We search for the thickness of a film with (10-10) faces that brings the electron affinity of AlN (wurtzite) to 3.04 eV, allowing 0.01 eV, using PBE in GPAW. Before these calculations, all structures were relaxed with a different method, PBEsol. Calculations can be done at 5.4, 8.1, 10.8 and 13.5 Å only, which sets the resolution of the answer.

At 10.8 Å, the first result is 2.95 eV. Too low, but a single run does not tell us the direction. At 13.5 Å the result is 2.89 eV. Wrong direction: the next run goes to 8.1 Å, on the opposite side, and yields 3.04 eV. With this, the target is met and the search is complete.